We ask at which biaxial strain in the (001) plane the minimum optical phonon frequency of CsO2 (I4/mmm) reaches 138 cm⁻¹, within 2 cm⁻¹, and answer with PBEsol calculations in the unnamed plane-wave code. Here the calculation accepts only a few settings, namely -2, -1, 0, +1 and +2 %.

We begin at 0 %, which gives 128 cm⁻¹. That is too low, and one run does not show which way to go, so we try +1 %. It gives 118 cm⁻¹.

If we draw a straight line through the last two results, it hits the target near -1.0 %. At -1 %, the nearest setting, we obtain 138 cm⁻¹. This is within the tolerance, so the search stops here.